Calculations (PBE+D3(BJ), VASP) are used to find at which biaxial strain in the (0001) plane the volume per atom of LuTlPI (R3m) equals 29.49 Å³, to within 0.07 Å³. Calculations can be carried out at -3.6, -2.4, -1.2 and 0 % and at no other settings.

Run 1, at -3.6 %: 28.56 Å³.

Because stretching a crystal usually gives it more volume, and the value obtained so far is too low, the search was moved to -2.4 %. This run gave 29.05 Å³.

By a straight line through the two latest results, the target lies at about -1.3 %. The run at -1.2 %, nearest to it, gives 29.52 Å³.

This meets the target of 29.49 Å³ within the tolerance. No further runs were made.